Our target is a mean nearest-neighbour distance of 1.875 Å for SiC (zinc blende), within 0.001 Å. We vary the pressure and calculate each setting with r2SCAN in VASP. At present the workflow accepts just the settings 0, 2, 4 and 8 GPa.

At 0 GPa, the first calculation yields 1.885 Å. The current value is too high, and pressure usually brings the atoms closer together. The next run therefore uses 4 GPa and returns 1.875 Å. This lies within the tolerance, and the search closes after two runs.